Among 14 sheets that contain tellurium, one with a minimum direct gap of 1.37 eV is sought. The tolerance is 0.03 eV. Candidates are calculated one after another with r2SCAN+D3(BJ) in VASP 6.6.1. The table shows the mean nearest-neighbour distance for each candidate. These values were obtained in earlier calculations.

```
candidate	form	mean nearest-neighbour distance (Å)
Ga5InTe6	2 layers	2.58
Bi2Te2S	2 layers	3.02
MoTeS	single layer	2.52
Bi2Sb2Te5Se	3 layers	3.02
Bi2Te2Se	3 layers	3.05
Sb4Te4SeS	single layer	2.87
ScSiTe3	2 layers	2.56
BiSb5Te9	2 layers	3.03
In4TeSe2S	2 layers	2.63
Bi3SbTe4S2	single layer	2.93
Ga2TeSe	turned 180°, Te over a hollow	2.50
InBi2SbTe6	single layer	3.00
Ga2In4TeSe5	single layer	2.58
ScSbTe3	single layer	2.93
```

The choice of candidates is guided by earlier results. For sheets that contain tellurium, those with a larger mean nearest-neighbour distance mostly have a smaller minimum direct gap.

1. The search starts with ScSiTe3. The result is 1.23 eV.
2. The target is higher than this. A smaller mean nearest-neighbour distance is needed. Ga2TeSe, with 2.50 Å, yields 1.39 eV.

The result matches the target of 1.37 eV within the tolerance. The search ends with this crystal.